Finding the strain along [0001] under uniaxial stress at which ScTlSe2 (R-3m) reaches a target mean nearest-neighbour distance

Goal: find the strain along [0001] under uniaxial stress that gives ScTlSe2 (R-3m) a mean nearest-neighbour distance of 2.870 Å, to within 0.001 Å. Method: r2SCAN in VASP 6.6.1. Runs are possible only at -3.6, -2.4, -1.2 and 0 %.

First run: 0 %. Result: 2.872 Å.
The value so far is too high. Since stretching a crystal usually moves its atoms apart, the next setting is -2.4 %. It gives 2.863 Å.
The runs at -2.4 % and 0 % lie on opposite sides of the target. A setting between them, -1.2 %, gives 2.867 Å.
The search ends without a match. The target of 2.870 Å falls between the results for -1.2 % and 0 %. These are neighbouring settings, but both miss the tolerance. We report 0 %, which gives 2.872 Å. Linear interpolation puts the target near -0.5 %.